A search of films that contain hafnium for a given surface energy

Out of 12 films that contain hafnium, I looked for one with a surface energy of 2.642 J/m², within 0.100 J/m². Each candidate was calculated in turn using PBEsol in Quantum ESPRESSO 7.5.

The table below lists the mean nearest-neighbour distance of each candidate, taken from earlier calculations.

| candidate | crystal structure | film | mean nearest-neighbour distance (Å) |
|---|---|---|---|
| HfTiO4(100) | I-4m2 | 5.8 Å | 1.888 |
| HfMoSi(001) | Pnma | 16.3 Å | 2.563 |
| HfO2(001) | Pbca | 5.0 Å | 1.993 |
| HfCoW(110) | Fmmm | 4.3 Å | 2.421 |
| HfTiN2(010) | C2/m | 9.3 Å | 2.081 |
| Zr3HfN4(11-20) | P-6m2 | 4.7 Å | 2.107 |
| BaHfAg2O4(010) | C2/m | 6.8 Å | 2.063 |
| HfNb2CN2(001) | Immm | 14.1 Å | 2.160 |
| Hf6CN5(100) | C2/m | 13.5 Å | 2.206 |
| HfTiCN(11-20) | R3m | 9.4 Å | 2.087 |
| Sc2HfGeO7(010) | Cm | 4.4 Å | 1.868 |
| Hf3C2N(001) | Immm | 4.9 Å | 2.241 |

Earlier results for films that contain hafnium show that those with a larger mean nearest-neighbour distance mostly have a higher surface energy, and this was used to guide the choice of candidates. The search started with HfTiO4(100), giving a surface energy of 0.861 J/m². Since the result is too low, I moved to Hf6CN5(100), whose mean nearest-neighbour distance is larger at 2.206 Å, and this gives 1.563 J/m². As this is too low, a crystal with a larger mean nearest-neighbour distance was needed, and HfCoW(110), at 2.421 Å, gives 2.595 J/m². As this falls within the tolerance, this crystal is the one sought, and no further crystals were examined.